From 10 crystals of space group P4mm that contain selenium, a crystal is to be identified whose lattice parameter a is 5.0362 Å, within 0.0400 Å. The lattice parameter a is obtained one candidate at a time from PBEsol calculations in Quantum ESPRESSO 7.5.

The mean atomic mass is known for every candidate and is given in the following table.

| candidate | mean atomic mass (u) |
|---|---|
| WSeO6 | 45 |
| CsNa2CuSe2 | 67 |
| GeSnTeSe | 99 |
| CoSbSe3 | 84 |
| CdSnTeSe | 109 |
| Mg2ZnCdSe4 | 68 |
| LiNbSe3 | 67 |
| TiPbSe3 | 98 |
| SrHfSb2Se2 | 111 |
| BaTiSe3 | 84 |

The choice is guided by earlier results for crystals of space group P4mm that contain selenium: where the mean atomic mass is higher, the lattice parameter a mostly takes a smaller value.

Starting with CoSbSe3, the calculated lattice parameter a is 4.1873 Å.

The value is too low. Taking WSeO6 next, whose mean atomic mass is 45 u and thus lower, gives 5.0448 Å.

This crystal is therefore the one sought, and the search ends.